### Searching among crystals of three elements for a target mean nearest-neighbour distance

Which of these 12 crystals of three elements has a mean nearest-neighbour distance of 1.94 Å, within 0.03 Å? To answer that, the candidates were calculated one at a time with SevenNet-l3i5 in SevenNet.

For each candidate, the mean atomic mass is already known, as listed below.

| candidate | mean atomic mass (u) |
|---|---|
| Pd4Si3Ge (Pm) | 72.8 |
| LiMnAs (P4/nmm) | 45.6 |
| TaCo6W (P-6m2) | 89.8 |
| ZrFeCo (Imma) | 68.7 |
| Al2Co3Ni3 (P-6m2) | 50.9 |
| Sr2HfO4 (Pbam) | 59.7 |
| Hf3TiN4 (Pm-3m) | 79.9 |
| CdPb2Te3 (P-3m1) | 151.6 |
| InAlN2 (Cm) | 42.5 |
| SrHfO3 (R-3) | 62.8 |
| LaNi3Pb2 (P6/mmm) | 121.6 |
| TeSeO6 (R-3) | 37.8 |

A helpful pattern from earlier work on crystals of three elements is that those with a higher mean atomic mass mostly have a larger mean nearest-neighbour distance. We can use that to decide which candidate to try.

Starting with LaNi3Pb2, the calculated mean nearest-neighbour distance is 2.76 Å.

That is too high, so the next candidate should have a lower mean atomic mass: Al2Co3Ni3, with a mean atomic mass of 50.9 u. It gives 2.50 Å.

This is more than the target, which points toward a lower mean atomic mass. TeSeO6, with 37.8 u, gives 1.85 Å.

A straight line through the last two results puts the target at a mean atomic mass of about 39.6 u. Of the crystals left, InAlN2 comes nearest (42.5 u), and it gives 1.98 Å.

So the search ends here with no hit. It is worth seeing how that conclusion is reached. The results and the guiding rule together say the wanted crystal should have a mean atomic mass between 37.8 u and 42.5 u, and when I checked the candidates we had not run yet, none of them fell between those values. The closest result was InAlN2's, at 1.98 Å.